For HgI (I4/mmm), the biaxial strain in the (001) plane is to be found at which the volume per atom equals 33.67 Å³ to within 0.09 Å³. The question is answered by calculations with rev-vdW-DF2, using Quantum ESPRESSO 7.5. No settings other than -3, -2, -1 and 0 % were considered in the calculations.

At -2 %, the first run yields 34.32 Å³.

The next run used -3 %, which gave 33.73 Å³. This setting was chosen on the side indicated by physics, since stretching a crystal usually gives it more volume and the preceding value was too high.

This value lies within the tolerance, so the search was concluded after two runs.